# Tuning the lattice parameter a of KI (rock salt) by pressure

We search for the pressure that brings the lattice parameter a of KI (rock salt) to 6.79 Å ± 0.03 Å, using SCAN in VASP. Runs are restricted to 0, 2, 4, 6 and 8 GPa, with no intermediate settings possible.

The search begins at 8 GPa, with a result of 6.40 Å. Because pressure usually shortens the lattice parameters, a value that is too low points to 4 GPa as the next setting. That run gives 6.63 Å.

A linear estimate from the last two points gives about 1.2 GPa. The closest setting available, 2 GPa, gives 6.80 Å. That matches the target of 6.79 Å within the tolerance, and the search stops here.